## Pressure and the density of SiCO4 (C2)

For SiCO4 (C2), the pressure is sought that gives a density of 2.39 g/cm³ to within 0.02 g/cm³. Each setting is evaluated with SevenNet-l3i5 in SevenNet 0.13.0. Because the runs were restricted to 0, 2.5, 5 and 7.5 GPa, intermediate settings are not considered here.

Starting at 7.5 GPa, the calculation returns 2.52 g/cm³.

As the result is too high and pressure raises the density, the search moves to 5 GPa. That run gives 2.40 g/cm³.

This lies within the tolerance, and the search ends.